Which of 10 crystals of space group P-43m has a maximum zone-centre phonon frequency without LO shift of 525.53 cm⁻¹, within 20.00 cm⁻¹? We answer this by calculating the maximum zone-centre phonon frequency without LO shift of one candidate after another with LDA in CP2K 2026.2. The volume per atom of each candidate is known from earlier calculations and is listed below.

```json
[
  {"candidate": "Sn5C3", "volume per atom (Å³)": 19.071},
  {"candidate": "CdHg3Se4", "volume per atom (Å³)": 27.991},
  {"candidate": "Si5Ge3", "volume per atom (Å³)": 20.327},
  {"candidate": "Cs4TiSe4", "volume per atom (Å³)": 37.555},
  {"candidate": "Ga4AsN3", "volume per atom (Å³)": 13.589},
  {"candidate": "In4AsN3", "volume per atom (Å³)": 17.893},
  {"candidate": "AlIn3As4", "volume per atom (Å³)": 26.146},
  {"candidate": "Al4AsN3", "volume per atom (Å³)": 12.666},
  {"candidate": "TiAl3N4", "volume per atom (Å³)": 10.610},
  {"candidate": "B4AsN3", "volume per atom (Å³)": 7.475}
]
```

Earlier results for crystals of space group P-43m show that those with a larger volume per atom mostly have a lower maximum zone-centre phonon frequency without LO shift. This guides the choice of candidates.

Si5Ge3 is calculated first and gives a maximum zone-centre phonon frequency without LO shift of 476.84 cm⁻¹.

Since the result falls short of the target, the next candidate has a smaller volume per atom. This is Sn5C3 (19.071 Å³), which gives 498.62 cm⁻¹.

The value is too low. We therefore turn to In4AsN3, whose volume per atom is smaller at 17.893 Å³, and obtain 482.67 cm⁻¹.

With In4AsN3, the result departs further from the target, contrary to expectation. Factors other than the volume per atom therefore matter, and we continue. To raise the result, we select Ga4AsN3, with a smaller volume per atom of 13.589 Å³. Its value is 536.17 cm⁻¹.

It is the crystal that was looked for, and the search ends here.